The goal is a crystal with an effective electron mass of 0.098 mₑ, within 0.006 mₑ, from a pool of 12 crystals that contain magnesium. Calculations with r2SCAN+D3(BJ), run in VASP, check the candidates one by one.

The following table lists the minimum direct gap of the candidates, known from earlier calculations.

| candidate | minimum direct gap (eV) |
|---|---|
| MgGeN2 (Pna2_1) | 3.348 |
| MgSnAs2 (I-42d) | 1.059 |
| MgGeO3 (P4mm) | 3.329 |
| Mg2Al2Te2S3 (P-3m1) | 3.249 |
| MgZnCl4 (P-4m2) | 4.835 |
| MgSnO3 (P4mm) | 2.051 |
| Mg2AsCl (P3m1) | 1.882 |
| Mg2PCl (R3m) | 0.632 |
| MgSiAs2 (I-42d) | 1.477 |
| MgCd2Cl6 (P-31m) | 4.568 |
| MgSn3O4 (Pmm2) | 2.154 |
| MgSn5O6 (P4mm) | 1.650 |

Within crystals that contain magnesium, earlier results link a larger minimum direct gap to a larger effective electron mass in most cases. That link steers the choice. The search starts with MgGeN2, whose effective electron mass turns out to be 0.262 mₑ. The result is too high. Aiming lower, we pick a candidate with a smaller minimum direct gap, namely MgSnAs2 with 1.059 eV, and obtain 0.094 mₑ. This is the crystal the search was looking for, found after two runs.